Which of the 13 crystals of four elements reaches a maximum zone-centre phonon frequency without LO shift of 428.9 cm⁻¹, within 20.0 cm⁻¹? The candidates are calculated in turn with LDA, using CP2K.

The table below lists the volume per atom of every candidate, taken from earlier calculations.

| candidate | structure | volume per atom (Å³) |
|---|---|---|
| AlIn2AsN2 | Imm2 | 16.794 |
| In4TeSe2S | P3m1 | 28.831 |
| CdHg2Te2S | P3m1 | 30.593 |
| Zn3Hg2SeS4 | Imm2 | 21.547 |
| GeBiSbS4 | I-4m2 | 22.750 |
| SnSb2Te2Se2 | R3m | 28.215 |
| Bi2SbTe2S | P-3m1 | 28.518 |
| CsCdI2Br | Pmmm | 36.384 |
| Pb4TeSe2S | Pmmm | 27.611 |
| Zn5TeSe2S2 | I-4m2 | 21.539 |
| ZrTiGe2O6 | P4mm | 12.452 |
| Ge2Sn2TeSe3 | P4/mmm | 24.605 |
| Ca6SiBiN2 | Fm-3m | 21.508 |

Among crystals of four elements, a larger volume per atom has mostly been found together with a lower maximum zone-centre phonon frequency without LO shift in earlier results. The search makes use of this. Starting with Zn5TeSe2S2, the maximum zone-centre phonon frequency without LO shift is found to be 313.4 cm⁻¹. The value is below the target, which points to a smaller volume per atom. Accordingly, AlIn2AsN2 (volume per atom 16.794 Å³) is calculated and gives 669.2 cm⁻¹. According to a straight line through the last two points, the target lies at a volume per atom of about 19.999 Å³. The remaining candidate closest to this is Ca6SiBiN2 (21.508 Å³), giving 429.8 cm⁻¹. This crystal is therefore the one that was sought, and the search ends here.